# Using strain along [010] under uniaxial stress to steer MgZnO2 (C2/m) toward a chosen volume per atom

This search concerns MgZnO2 (C2/m): which strain along [010] under uniaxial stress gives a volume per atom of 9.56 Å³, within 0.01 Å³? Each run is an r2SCAN calculation in the unnamed plane-wave code. We can only run the calculations at 0, +1, +2 and +3 %.

We start at 0 % and get 9.51 Å³.

The current value is too low. From physics, stretching a crystal usually gives it more volume. That points us to +2 %, and the run gives 9.61 Å³.

The linear estimate from the last two runs puts the target near +1.0 %. We run at +1 %, the closest setting available, and get 9.56 Å³.

The value lies within the tolerance of the target, so no further runs are needed.